The aim of this part of the work was to locate the strain along [001] under uniaxial stress for which the volume per atom of Cu3Ag3Sn2 (Pm) equals 17.13 Å³ within a tolerance of 0.01 Å³. The calculations were carried out with PET-OMat-S in UPET 0.3.1. Since runs are possible only at -1.6, -0.8, 0, +0.8 and +1.6 %, the answer is restricted to these values.

An initial calculation at -0.8 % yields 17.07 Å³.

It is known that stretching a crystal usually gives it more volume. As the current result was too low, this pointed to +0.8 % as the next setting, and the run there gave 17.13 Å³.

The result is thus within the tolerance, and the search concluded after two runs in total.